The minimum direct gap of AlN (P6_3/mmc) as a function of the biaxial strain in the (10-10) plane

To find the biaxial strain in the (10-10) plane that brings the minimum direct gap of AlN (P6_3/mmc) to 4.202 eV within 0.020 eV, a series of r2SCAN calculations was run in the unnamed code. Calculations are, however, available only at -1.5, -0.75, 0, +0.75 and +1.5 %, so the answer must be drawn from these settings alone.

A first calculation at -0.75 % produces 4.110 eV.
The result lies below the target, but one run cannot indicate the direction to move. A second run at -1.5 % gives 4.189 eV.
With the target met to within the tolerance, nothing further is required.